We want the pressure at which GaBN2 (P-62m) has a minimum direct gap of 4.910 eV, to within 0.010 eV. To find it we run GLLB-SC in GPAW at several settings. Before these calculations, all structures had been relaxed with r2SCAN+rVV10. Calculations can be done at 0, 0.5, 1 and 2 GPa, and at no other setting.

We start at 0 GPa and get 4.948 eV. The first run sat at one end of the available range and came out too high, so only settings on one side remain. The next run uses 0.5 GPa and gives 4.882 eV. The search ends without a match. The target of 4.910 eV lies between the results for 0 GPa and 0.5 GPa, which are neighbouring settings, but neither result is within the tolerance. The closer one is 0.5 GPa, with 4.882 eV. A straight line between the two results reaches the target at about 0.29 GPa.